The task is to find which of 13 crystals of space group Pm-3n has a mean nearest-neighbour distance of 2.6572 Å, to within 0.0100 Å. Calculations with PET-OMat-S in UPET give the mean nearest-neighbour distance of one candidate at a time. The table below lists the mean atomic mass of each candidate, which is already known.

```
candidate  mean atomic mass (u)
Nb3As                        88
Ti3Cu                        52
Ta3Si                       143
Hf3Ge                       152
Nb3In                        98
PtMo3                       121
MgNb3                        76
AuHg3                       200
Ta3Ge                       154
Ta3Sn                       165
V3Pt                         87
Ta3Pb                       188
V3Ga                         56
```

For crystals of space group Pm-3n, earlier results link a higher mean atomic mass to a larger mean nearest-neighbour distance in most cases, and the search relies on this link.

1. For the first candidate, Ti3Cu, the calculation gives 2.5695 Å.
2. The value lies below the target, and V3Pt, with a higher mean atomic mass of 87 u, comes next. The calculation yields 2.4765 Å.
3. For V3Pt, the value moves the wrong way despite its mean atomic mass, which shows the limits of the rule of thumb. The search continues. To raise the result, the next candidate is Ta3Ge, whose mean atomic mass of 154 u is higher. It gives 2.6677 Å.
4. A straight line through the last two results puts the target at a mean atomic mass of about 150 u. Of the candidates left, Hf3Ge comes nearest with 152 u, and it gives 2.7994 Å.
5. The result for Hf3Ge moves away from the target, against the rule of thumb, so the mean atomic mass is not all that matters. The search goes on. Since the value is too high, the search moves to Nb3In, whose mean atomic mass is lower at 98 u. Its result is 2.7466 Å.
6. Since the value is too high, the search moves to Nb3As, whose mean atomic mass is lower at 88 u. Its result is 2.6634 Å.

With this result, the search has found the crystal it looks for.